# Finding the share of Ga replaced by Al at which Ga4SbAs2P (P-42m) reaches a wanted longitudinal speed of sound

For Ga4SbAs2P (P-42m), we ask which share of Ga replaced by Al gives a longitudinal speed of sound of 5.706 km/s, with a tolerance of 0.050 km/s, and answer it with PET-OMat-S runs in UPET 0.3.1. Runs can be performed at 0, 25, 50, 75 and 100 %, but not at any intermediate setting.

Our first run is at 0 % and gives 4.673 km/s.

Our first choice was an extreme setting, and its result was too low. All remaining candidates therefore lie on one side, and 50 % comes next, with a result of 5.125 km/s.

Going further in the same direction, to 100 %, yields 5.681 km/s.

The result falls within the tolerance, and no further runs are needed.